Tuning the reflectance at 589 nm of PbSe (rock salt) through the share of Pb replaced by Zn

In this example we search for a value of the share of Pb replaced by Zn. At that value, the reflectance at 589 nm of PbSe (rock salt) should be 48.54 %, give or take 0.40 %. We use r2SCAN in VASP for every run. Only the following settings can be chosen for a run: 0, 25, 75 and 100 %.

Let us start with 100 %. The result is 32.47 %.

A result that is too low at the outermost setting leaves only one direction open. The subsequent run therefore used 75 %, for which the value was 47.40 %.

We moved in the right direction, but not far enough. The next run is further on, at 0 %. It gives 49.77 %.

Draw a straight line through the last two runs. It reaches the target at about 39 %. The nearest available setting is 25 %, which gives 48.70 %.

The result is close enough to the target of 48.54 %. We can stop the search now.

The next table repeats each run from the steps above. The rows follow the order of the runs.

| share replaced (%) | reflectance at 589 nm (%) |
|---|---|
| 100 | 32.47 |
| 75 | 47.40 |
| 0 | 49.77 |
| 25 | 48.70 |